Here 8 crystals with the rock-salt structure that contain boron are screened for a density of 11.1 g/cm³, within 0.3 g/cm³. The density of each candidate is computed separately with PBE in VASP 6.6.1. The mean atomic mass of each candidate is already known and listed below.

```
candidate	mean atomic mass (u)
TaB	95.88
HfB	94.65
ZrB	51.02
TiB	29.34
BAs	42.87
VB	30.88
BP	20.89
BN	12.41
```

Earlier results for crystals with the rock-salt structure that contain boron show that those with a higher mean atomic mass mostly have a higher density. This guides the choice of candidates. The first calculation is for BAs. It yields a density of 5.8 g/cm³. Since the result is too low, TaB is chosen next for its higher mean atomic mass of 95.88 u. It yields 13.1 g/cm³. Since the result is too high, HfB is chosen next for its lower mean atomic mass of 94.65 u. It yields 11.1 g/cm³. This value is within the tolerance. The search thus ends after three runs with this crystal.